Controlling the volume per atom of Pt (fcc) with the biaxial strain in the (110) plane

We want to find the biaxial strain in the (110) plane at which the volume per atom of Pt (fcc) reaches 15.012 Å³, within 0.009 Å³. To answer this, we run PBEsol calculations in VASP. Calculations can be run only at the settings -0.5, 0, +0.5 and +1 %.

Our starting point is −0.5 %. There the result is 14.967 Å³. We know that stretching a crystal usually gives it more volume. With the current value too low, this points to +0.5 % as the next setting, and the run there gives 15.080 Å³. By a linear estimate through the last two runs, the target lies near −0.10 %. The run at 0 %, the nearest available setting, gives 15.018 Å³. This value is close enough to the target, so the search is finished.